Adjusting pressure to reach a target volume per atom in TaWSe2S2 (P3m1)

The question is: what pressure brings the volume per atom of TaWSe2S2 (P3m1) to 18.457 Å³, to within 0.100 Å³? The calculations use PBE+D3(BJ) in VASP 6.6.1. Runs can be done at 0, 2, 4 and 6 GPa, and at no other setting.

We start at 4 GPa. The result is 18.160 Å³. At this point the result is too low. It is known that pressure lowers the volume per atom. Applying this, the next setting is 2 GPa, and the run gives 18.652 Å³. Settings 2 GPa and 4 GPa bracket the target of 18.457 Å³, yet both results lie outside the tolerance, and no setting exists between them. The best available result is therefore 18.652 Å³, obtained with 2 GPa. Drawing a straight line between the two results gives about 2.8 GPa as the point where the target would be reached.